**Which biaxial strain in the plane normal to [111] gives GaSb (zinc blende) the volume per atom we want?**

The task is to find the biaxial strain in the plane normal to [111] at which GaSb (zinc blende) has a volume per atom of 28.69 Å³, within 0.07 Å³, using PBEsol calculations in the unnamed code. The calculations can only be run at a fixed set of settings: -2.5, -2.08, -1.67, -1.25, -0.42, 0, +0.42, +0.83, +1.25, +1.67 and +2.08 %.

A first calculation is made at +1.25 %. It returns 29.07 Å³. It is well established that stretching a crystal usually gives it more volume. Given that the current value is too high, +0.83 % is the natural next choice, and it yields 28.89 Å³. By a linear estimate from the last two runs, the target lies near +0.36 %. The run at +0.42 %, the nearest setting available, gives 28.71 Å³. That meets the target within the tolerance, so no further runs are needed.